Target formation energy in crystals that contain niobium

Goal: find one of 13 crystals that contain niobium with a formation energy of -0.50 eV/atom, within 0.04 eV/atom. Candidates are calculated one by one with r2SCAN+D3(BJ) in GPAW. Earlier calculations provide the mean nearest-neighbour distance for all candidates, as listed here.

```
candidate	mean nearest-neighbour distance (Å)
TaNbTe2SeS (P3m1)	2.618
NbMoSe4 (P-3m1)	2.560
NbCuSe2O7 (Cmcm)	1.797
TaNbTe2S2 (P3m1)	2.577
NbTe2 (C2/m)	2.736
NbMoTeSe3 (P3m1)	2.594
Nb2WS6 (P-6m2)	2.446
NbTe2 (CdI2 type)	2.790
NbPtTe2Se2 (Pm)	2.613
NbAlAs2Br2 (P2/m)	2.594
NbTlTe2Se2 (P-6m2)	2.811
TaNbS4 (P-3m1)	2.469
NbF4 (I4/mmm)	1.931
```

Earlier results for crystals that contain niobium show that those with a larger mean nearest-neighbour distance mostly have a higher formation energy. This guides the choice.

1. The first candidate is NbTe2 (C2/m). Its formation energy comes out as -0.55 eV/atom.
2. This falls short. The next candidate, NbTe2 (CdI2 type), has a larger mean nearest-neighbour distance of 2.790 Å. Its result is -0.51 eV/atom.

This is the one that was looked for. The search stops after two runs.